Which of these 13 crystals of three elements has a minimum direct gap of 1.4 eV, within 0.2 eV? We find out by running r2SCAN in the unnamed plane-wave code on one candidate at a time. Earlier calculations already give the mean nearest-neighbour distance of each candidate, so we list them here.

| candidate | mean nearest-neighbour distance (Å) |
|---|---|
| ZrSiO4 (P4/nbm) | 1.751 |
| MgTiO3 (C2/m) | 1.895 |
| CaTiN2 (P3m1) | 2.141 |
| Ga5InAs6 (P3m1) | 2.471 |
| HgCdTe2 (R3m) | 2.841 |
| HfNF (half-Heusler) | 2.227 |
| YSc4N5 (I4/mmm) | 2.222 |
| Zr2SN2 (P6_3/mmc) | 2.273 |
| NaTaS3 (R3c) | 2.395 |
| CaBe3O4 (I-42m) | 1.736 |
| BaZrTe3 (Pnma) | 3.015 |
| Al4GaSb5 (I-4) | 2.667 |
| MgZn5Se6 (Pmm2) | 2.462 |

We lean on a trend from earlier results. In crystals of three elements, the ones with a larger mean nearest-neighbour distance mostly show a smaller minimum direct gap, and that tells us where to look.

We begin with Zr2SN2 and get 2.0 eV.

Too high. We move to a larger mean nearest-neighbour distance and take NaTaS3, whose mean nearest-neighbour distance is 2.395 Å. It gives 1.3 eV.

That is the one we want, so we stop the search after two runs.